For 12 films that contain germanium, the question is which one has an ionisation energy of 5.796 eV, give or take 0.100 eV. The ionisation energy of each candidate is calculated in turn with HSE06 in VASP. Before these calculations, the crystal structures had been relaxed with PBEsol. For each candidate, the band gap is already known from earlier calculations:

| candidate | crystal structure | film | band gap (eV) |
|---|---|---|---|
| SiGe5C6(10-10) | P31m | 9.5 Å | 0.87 |
| TiGeO4(001) | P2_1/c | 7.4 Å | 3.62 |
| Si4GeSn(010) | Cm | 8.0 Å, H-capped | 1.91 |
| Si2Ge(100) | C2/m | 11.7 Å, H-capped | 1.66 |
| Ge3N4(0001) | P6_3/m | 4.6 Å | 1.43 |
| Sc2GeTe3Se(010) | Imm2 | 8.7 Å | 0.87 |
| Ge15Sb2N18(0001) | – | 8 Å, Sb at the surface | 1.34 |
| Ge2SnTe2Se(010) | Cm | 6.3 Å | 0.60 |
| Ge3TeSeS(010) | Cm | 5.9 Å | 0.86 |
| GeO2(100) | P4_12_12 | 9.9 Å | 4.97 |
| SiGe2H(001) | – | 10 Å, H-capped, H at the surface | 1.65 |
| GeS2(110) | I-42d | 7.9 Å | 3.00 |

Earlier results for films that contain germanium show that those with a larger band gap mostly have a higher ionisation energy. This guides the choice of candidates.

The search begins with GeS2(110), which gives 7.365 eV.

Too high. The search turns to Si2Ge(100), whose band gap of 1.66 eV is smaller, and finds 4.988 eV.

By a linear estimate from the last two results, the target corresponds to a band gap of about 2.12 eV. Among those left, Si4GeSn(010) is nearest with 1.91 eV. It gives 5.117 eV.

No crystal was found. The search rule, together with the values computed so far, places the wanted band gap between 1.91 eV and 3.00 eV. None of the candidates not yet computed lies in this window. For reference, the nearest result was that of Si4GeSn(010): 5.117 eV.